At which biaxial strain in the (0001) plane does NbWSe2S2 (P3m1) reach a volume per atom of 20.0 Å³, within 0.1 Å³? This is answered with PBE+D3(BJ) calculations in GPAW. Only the settings 0, +0.8, +1.6 and +2.4 % are available for calculation.

Starting at 0 %, the result is 19.2 Å³. The last result was too low. The relevant physical fact is that stretching a crystal usually gives it more volume. Accordingly, +1.6 % was chosen next. This run gave 19.7 Å³. Drawing a straight line through the last two runs gives about +2.56 %. At +2.4 %, the nearest available setting, the result is 20.0 Å³. The deviation from 20.0 Å³ is within the tolerance. In total, the search took three runs.

All runs described above are collected in the following table in chronological order.

```
strain (%)  volume per atom (Å³)
0                           19.2
1.6                         19.7
2.4                         20.0
```